The question is which of 12 crystals of space group C2/m has a minimum direct gap of 0.66 eV. A tolerance of 0.10 eV is allowed. Each candidate is calculated one at a time with LDA in VASP. All structures had been relaxed with PBE+D3(BJ) before this step.

For every candidate, the mean atomic mass is already known. It is listed below.

| candidate | mean atomic mass (u) |
|---|---|
| LiGaCl4 | 36.4 |
| PtSnS4 | 73.7 |
| ZrHfS4 | 66.3 |
| LiPH2O2 | 12.0 |
| InAuCl4 | 75.6 |
| HfPt3S8 | 85.0 |
| MgCdCl4 | 46.4 |
| As2Te3 | 106.5 |
| GaAuCl4 | 68.1 |
| GaTe | 98.7 |
| Ti2Cd2P3Cl3 | 52.0 |
| NbS2Cl2 | 45.6 |

Among crystals of space group C2/m, a higher mean atomic mass mostly goes with a smaller minimum direct gap. Earlier results show this. We use it to pick the next candidate. The first calculation is for HfPt3S8. It yields 0.84 eV. The value is too high. We choose GaTe, whose mean atomic mass is higher, at 98.7 u. It returns 0.63 eV. This crystal meets the target of 0.66 eV. The search stops here.